Which of 12 crystals of three elements attains a mean nearest-neighbour distance of 3.21 Å, within a tolerance of 0.05 Å? Candidates are calculated in turn, at the MACE-MPA-0 level in MACE.

The following table lists the known mean atomic mass of all candidates.

```
candidate,structure,mean atomic mass (u)
Tl2TeI6,Fm-3m,144
Ta2AlGa,Cmmm,115
Ga6P5N,P31m,49
Nb2Cu3O8,P-1,39
Na3I2Br,P-3m1,67
Cu3SeS2,P-6m2,56
NbInC2,P3m1,58
Nb3Co7Mo3,R3m,75
Hf2BO,R-3m,96
Zn3Sb2O8,C2/c,44
AlCo2Si2,P-3m1,40
Ca3BiN,Pm-3m,69
```

Which candidate to try is decided with reference to crystals of three elements, for which earlier work shows that a higher mean atomic mass is mostly accompanied by a larger mean nearest-neighbour distance.

The calculation for Ca3BiN, the first candidate, yields 2.66 Å.

The next candidate, Ta2AlGa, has a higher mean atomic mass, namely 115 u, since the last result was too low. Its value is 2.81 Å.

Being too low, the result points towards a higher mean atomic mass. The choice falls on Tl2TeI6 (144 u), which gives 3.22 Å.

The target of 3.21 Å is matched to within the tolerance, and the search among the crystals stops here.